**Screening of crystals that contain nitrogen for a prescribed band gap**

Target: band gap of 4.5 eV, tolerance 0.1 eV. Candidates: 15 crystals that contain nitrogen. Method: LDA. Program: SIESTA. Calculations are made one candidate at a time. Structures used in these calculations had been relaxed with rev-vdW-DF2.

Each candidate is listed with its mean atomic mass, which does not need to be calculated.

```json
[
  {"candidate": "Mn2CN2O2", "structure": "C2/m", "mean atomic mass (u)": 25.99},
  {"candidate": "AlB5N6", "structure": "Cm", "mean atomic mass (u)": 13.76},
  {"candidate": "AlGa3B2N6", "structure": "Amm2", "mean atomic mass (u)": 28.48},
  {"candidate": "InBPN", "structure": "P3m1", "mean atomic mass (u)": 42.65},
  {"candidate": "GaB3P2N2", "structure": "P3m1", "mean atomic mass (u)": 24.01},
  {"candidate": "B6PN5", "structure": "R32", "mean atomic mass (u)": 13.82},
  {"candidate": "B6SbN5", "structure": "R32", "mean atomic mass (u)": 21.39},
  {"candidate": "GaInBN3", "structure": "P3m1", "mean atomic mass (u)": 39.56},
  {"candidate": "HgSnPN", "structure": "P-6m2", "mean atomic mass (u)": 91.07},
  {"candidate": "BN", "structure": "zinc blende", "mean atomic mass (u)": 12.41},
  {"candidate": "AlBN2", "structure": "C2/m", "mean atomic mass (u)": 16.45},
  {"candidate": "InB2N3", "structure": "C2/m", "mean atomic mass (u)": 29.74},
  {"candidate": "B2PN", "structure": "P-6m2", "mean atomic mass (u)": 16.65},
  {"candidate": "B5SbN6", "structure": "Cm", "mean atomic mass (u)": 21.65},
  {"candidate": "Ga3InSbN3", "structure": "P3m1", "mean atomic mass (u)": 60.97}
]
```

In earlier results for crystals that contain nitrogen, crystals with a higher mean atomic mass mostly had a smaller band gap, and this is used to direct the search.

1. The first candidate is B2PN. Its band gap is 0.0 eV.
2. The value is too low. AlB5N6, with its lower mean atomic mass of 13.76 u, is calculated next and yields 2.5 eV.
3. Below target. Selecting a lower mean atomic mass: BN, mean atomic mass 12.41 u, result 4.5 eV.

The value lies within the tolerance around the target of 4.5 eV, so this crystal is the one sought.